The task for CuSn (NiAs type) is to find the share of Cu replaced by Ag that brings its lattice parameter c to 5.400 Å, within 0.030 Å, using r2SCAN calculations in VASP. Runs can be done at 0, 33.3, 66.7, 83.3 and 100 % only.

Run 1, at 100 %, comes out at 5.602 Å. With the starting run at the edge of the range and its value too high, all remaining candidates lie on one side. Result for 83.3 %: 5.531 Å. The target should fall at about 52 %, going by a straight line through the last two runs. 66.7 % is the nearest available choice and gives 5.381 Å. This meets the tolerance. Search finished.